Here is the search for a longitudinal speed of sound of 5.02 km/s, within 0.20 km/s, among 12 crystals of four elements. Each candidate was calculated in turn with PET-MAD-S 1.6 in UPET.

The table below collects the mean nearest-neighbour distance of the candidates from earlier calculations.

| candidate | mean nearest-neighbour distance (Å) |
|---|---|
| InSi2SbO8 (I-4m2) | 1.707 |
| TaWSiC (P3m1) | 2.306 |
| Ga2InAsN2 (P3m1) | 2.098 |
| GeSnSeS (P4/mmm) | 2.865 |
| In4Cu4Se5S3 (Imm2) | 2.390 |
| Cs4Hg2Te3S (Pm) | 3.018 |
| ZnGa4CdSe8 (C2) | 2.420 |
| Y2Sc2InN5 (I4/mmm) | 2.253 |
| LuScInN3 (I4mm) | 2.268 |
| Al5GaAs3P3 (Cm) | 2.395 |
| TiTa2CN2 (P-6m2) | 2.202 |
| Al2BSbP2 (P3m1) | 2.221 |

For crystals of four elements, previous results suggest that the mean nearest-neighbour distance and the longitudinal speed of sound mostly move in opposite directions. Candidates with a larger mean nearest-neighbour distance should therefore have a lower longitudinal speed of sound, and I chose on that basis.

Starting with In4Cu4Se5S3, I got a longitudinal speed of sound of 4.14 km/s.

That is too low, so the next candidate needed a smaller mean nearest-neighbour distance: TiTa2CN2, with 2.202 Å. It gave 6.37 km/s.

The last two results, joined by a straight line, point to a mean nearest-neighbour distance of about 2.316 Å. Among those left, TaWSiC is closest with 2.306 Å. Its result was 5.74 km/s.

Unfortunately, the search ended without finding it. What the results and the search rule point to is a mean nearest-neighbour distance between 2.306 Å and 2.390 Å, and there is no untested candidate left in that range. The closest value was that of TaWSiC, at 5.74 km/s.